Which of 14 crystals of four elements has a volume per atom of 18.0 Å³, within 0.3 Å³? The volume per atom is calculated with PBE+U in VASP 6.6.1, one candidate at a time. For every candidate the mean atomic mass is known beforehand. It is given below.

```
candidate             mean atomic mass (u)
Ba2Cr2SiO7 (P2_1)                     43.2
CaMnInF7 (C2/c)                       34.3
CsVSiO4 (P6_3)                        39.4
KNiBO3 (P2_12_12_1)                   26.1
CaLiMnF6 (Cc)                         24.0
Sr3Ti4V2O15 (P1)                      33.2
BaFeSiO4 (Pnma)                       40.8
CoB2O4F (P3_2)                        20.4
Eu2MgSi2O7 (P-42_1m)                  41.4
Li2V3SeO8 (R-3m)                      26.7
Cs2Zn2CoO4 (C2/c)                     57.7
BaGd2PtO5 (P4/mbm)                    80.8
Ba4Co6WO16 (I-4m2)                    49.7
BaCo2Ge2O7 (Cmcm)                     42.7
```

The selection was guided by earlier results for crystals of four elements, according to which those with a higher mean atomic mass mostly have a larger volume per atom.

CaMnInF7 is calculated first: 15.4 Å³.

The value falls short of the target. A higher mean atomic mass is chosen, that of Ba4Co6WO16 (49.7 u), giving 17.9 Å³.

This result meets the target of 18.0 Å³, so the crystal sought has been found, after two runs.